**Screening of crystals of space group R-3m for a specified volume per atom**

Which of the 13 crystals of space group R-3m has a volume per atom of 26.229 Å³, within 0.800 Å³? To answer this, candidates were calculated one after another with MACE-MPA-0 in MACE.

Below, the candidates are listed together with their previously known mean atomic mass.

<table>
<tr><th>candidate</th><th>mean atomic mass (u)</th></tr>
<tr><td>Hf2Ta3N5</td><td>96.99</td></tr>
<tr><td>CdPbTe2</td><td>143.70</td></tr>
<tr><td>Pd4Mo</td><td>104.33</td></tr>
<tr><td>Sc2CO</td><td>29.48</td></tr>
<tr><td>Hg2TeS</td><td>140.21</td></tr>
<tr><td>TaVSi2</td><td>72.02</td></tr>
<tr><td>FeNi</td><td>57.27</td></tr>
<tr><td>K4HgP2</td><td>59.85</td></tr>
<tr><td>TiNiSi4</td><td>36.48</td></tr>
<tr><td>InAg2</td><td>110.19</td></tr>
<tr><td>Ga2AsP</td><td>61.34</td></tr>
<tr><td>NbGeO4</td><td>38.26</td></tr>
<tr><td>Co2Ni2Pd</td><td>68.33</td></tr>
</table>

For crystals of space group R-3m, previous calculations indicate that those with a higher mean atomic mass mostly also have a larger volume per atom, and the next candidate was chosen on this basis.

For the first candidate, TiNiSi4, the calculation gave 14.776 Å³.

With the result below the target, the search moved to Hf2Ta3N5, whose mean atomic mass is higher at 96.99 u, and obtained 11.197 Å³.

The calculation for Hf2Ta3N5 moved the result in the wrong direction, showing that other factors besides the mean atomic mass play a part. The search went on. Since the value was too low, CdPbTe2 was calculated next, its mean atomic mass of 143.70 u being higher. The result was 31.876 Å³.

A straight line through the last two results places the target at a mean atomic mass of about 130.94 u. Of the remaining candidates, Hg2TeS (140.21 u) comes closest, and it gave 25.773 Å³.

As the value lies within the tolerance, this is the crystal sought, found after four runs.